**A target band gap among crystals that contain sulfur**

The aim is to find, among 14 crystals that contain sulfur, one with a band gap of 3.326 eV (tolerance 0.100 eV). Each candidate is calculated in turn with HSE06@PBE in GPAW 26.7.0. Structures were relaxed beforehand with PBE. Each candidate with its known mean atomic mass:

| candidate | structure | mean atomic mass (u) |
|---|---|---|
| SnPS3 | P2_1/c | 49.17 |
| Li2SO4 | P2_1/c | 15.71 |
| Mg3Cd3Se2S4 | P3m1 | 58.03 |
| AlGaIn2S6 | P-6m2 | 51.87 |
| TaNbS5 | Pmn2_1 | 62.02 |
| Ba4Zr2Hf2S11O | I4/mmm | 72.87 |
| AlAgSeS | Cc | 61.47 |
| LiSbS3 | R3c | 44.98 |
| Na2ZnS2 | Ibam | 35.10 |
| Li2CdSiS4 | I-4 | 35.33 |
| Cd8Te3SeS4 | P3m1 | 93.08 |
| Cd3Pb3Te3SeS2 | Cm | 123.73 |
| GaAuS3 | C2/c | 72.57 |
| Mg3CdS4 | Pm-3m | 39.20 |

The choice is guided by earlier results for crystals that contain sulfur: where the mean atomic mass is higher, the band gap is mostly smaller.

For TaNbS5, the first candidate, the result is 1.967 eV.

Below the target, hence Mg3CdS4 next, whose mean atomic mass of 39.20 u is lower. Result: 1.396 eV.

The result for Mg3CdS4 moved away from the target, against the rule of thumb, so the mean atomic mass is not all that counts. The search continues. Since the value is too low, we pick Li2SO4 with its lower mean atomic mass (15.71 u) and obtain 7.925 eV.

A linear estimate from the last two results points to a mean atomic mass near 32.26 u, so we take Na2ZnS2 (35.10 u), the nearest remaining, and get 3.391 eV.

The result is within tolerance, so this is the crystal sought, and the search ends after four runs.